We look among 14 crystals that contain copper for one whose bulk modulus is 82.32 GPa, to within 5.00 GPa. Each candidate is calculated separately with PET-OMAD-S in UPET 0.3.1.

Here is the volume per atom of each candidate, known from earlier calculations:

| candidate | structure | volume per atom (Å³) |
|---|---|---|
| La2Cu2SnPb | P-6m2 | 24.1 |
| CaCu2Pt3 | Cmmm | 16.3 |
| TiAl4Cu | I4/mmm | 18.2 |
| Cu3Pt | Cu3Au type | 12.3 |
| Li2VCuS4 | P-42m | 23.0 |
| Al2NiCu | R3m | 13.0 |
| SrLaCu4Si4 | Cmmm | 16.6 |
| TiCuRuW | P4mm | 14.1 |
| BaGaCuP2 | I-4m2 | 19.8 |
| CuS | zinc blende | 16.8 |
| AlCuAg | Imma | 14.3 |
| CuAg2Sn | Pmm2 | 16.8 |
| InCu3 | Cu3Au type | 13.6 |
| Al7Cu3Ir2Ru2 | P4mm | 13.1 |

Earlier results on crystals that contain copper link the two properties. Where the volume per atom is larger, the bulk modulus is mostly lower, and this guides which candidate to try. Starting with La2Cu2SnPb, we get a bulk modulus of 66.35 GPa. Too low, so we go to a smaller volume per atom: Li2VCuS4 (23.0 Å³), which gives 17.52 GPa. The result for Li2VCuS4 moved away from the target, against the rule of thumb. So the volume per atom is not all that counts. The search goes on. Since that is too low, we pick a crystal with a smaller volume per atom, namely TiAl4Cu at 18.2 Å³. It gives 80.96 GPa. That matches the target of 82.32 GPa, so this crystal is the one, found after three runs.